We look for a crystal among 10 crystals that contain copper with a minimum optical phonon frequency of 158 cm⁻¹. A result within 4 cm⁻¹ counts. Each candidate is calculated on its own with PBEsol in the unnamed code.

The following table gives the bulk modulus of every candidate, taken from earlier calculations.

| candidate | bulk modulus (GPa) |
|---|---|
| AlCuPd2 (I4/mmm) | 183 |
| Ti3Cu2Mo (P-3m1) | 158 |
| AlCoCuRu (P4mm) | 203 |
| Cu2ZnSnS4 (I-42m) | 80 |
| AlCuRu2 (Heusler) | 230 |
| AlCuPt2 (I4/mmm) | 221 |
| CuAuPd4Sn2 (Pmmm) | 162 |
| TiAl4Cu (I4/mmm) | 83 |
| Al4CuMo (I4/mmm) | 111 |
| Al4CuW (I4/mmm) | 116 |

I used a trend from earlier results for crystals that contain copper. In these, a higher bulk modulus mostly comes with a higher minimum optical phonon frequency.

First we calculate AlCuPt2. It gives 95 cm⁻¹.

This is too low. So we pick a crystal with a higher bulk modulus: AlCuRu2, with 230 GPa. It gives 157 cm⁻¹.

It meets the target within the tolerance. The search needed two runs to find this crystal.